## A crystal with a chosen minimum direct gap among crystals of space group P3m1

We looked for a crystal among 9 crystals of space group P3m1 whose minimum direct gap is 0.59 eV, within 0.10 eV, calculating one candidate at a time using HSE06 in the unnamed code. The geometries used here come from an earlier relaxation with PBEsol, not with the method that produced the tabulated values.

The table below gives the mean atomic mass of each candidate, which is known beforehand.

```
candidate	mean atomic mass (u)
HgCdSe2	117.7
AlGaIn4N6	53.3
MgZn3O4	35.6
MgZn3S4	43.6
MgZn3Se4	67.0
Cd4Hg2Te3Se3	122.5
CuAgI2	106.3
Cd2H2BrClO2	46.8
Ga3AlN4	36.5
```

The choice is guided by earlier results for crystals of space group P3m1. In these, crystals with a higher mean atomic mass mostly have a smaller minimum direct gap.

The search begins with CuAgI2, which gives 2.50 eV. Above the target, so the search turns to a higher mean atomic mass. For Cd4Hg2Te3Se3, with a mean atomic mass of 122.5 u, the result is 0.19 eV. A straight-line estimate through the last two results lands at a mean atomic mass of about 119.7 u. Since HgCdSe2, at 117.7 u, is closest among the rest, it was run next and gave 0.60 eV. That matches the target of 0.59 eV, and the search ends with this crystal.